This search looks for the strain along [0001] under uniaxial stress that gives MgHfZnSnO6 (R3) a volume per atom of 11.477 Å³, within 0.010 Å³. All runs use PET-MAD-S 1.6 in UPET. Calculations can be done for -1.2, 0, +1.2 and +2.4 % and for no other settings.

The first run is at 0 %. It gives 11.337 Å³. The result is too low. From physics, stretching a crystal usually gives it more volume. That points to +1.2 % as the next setting. +1.2 % gives 11.407 Å³.

The last two points on a straight line give about +2.4 % for the target. The run goes to +2.4 %, the nearest option, and gives 11.477 Å³. This is close enough. The search is complete after three runs.